Calculations with AM05 in Quantum ESPRESSO are used to find which of 8 crystals that contain chlorine has a minimum direct gap of 2.847 eV to within 0.100 eV, treating one candidate at a time. The underlying structures are those obtained from an earlier relaxation with r2SCAN. The following table lists the candidates with their previously known mean atomic mass.

```
candidate        mean atomic mass (u)
BaClF (P4/nmm)                  63.93
KICl2 (R-3m)                    59.22
SrClF (P4/nmm)                  47.36
RbICl2 (R-3m)                   70.82
CaClF (P4/nmm)                  31.51
SnClF (P4/nmm)                  57.72
CsICl2 (R-3m)                   82.68
LaTeCl (P4/nmm)                100.65
```

Among crystals that contain chlorine, earlier results indicate that a higher mean atomic mass mostly goes with a smaller minimum direct gap. The search uses this as a guide.

The first calculation concerns KICl2. Its minimum direct gap comes out at 2.388 eV. Because the result lies below the target, the choice falls on a crystal with a lower mean atomic mass, namely SnClF (57.72 u). The calculated value is 2.786 eV. This crystal is therefore the one sought, and the search ends here.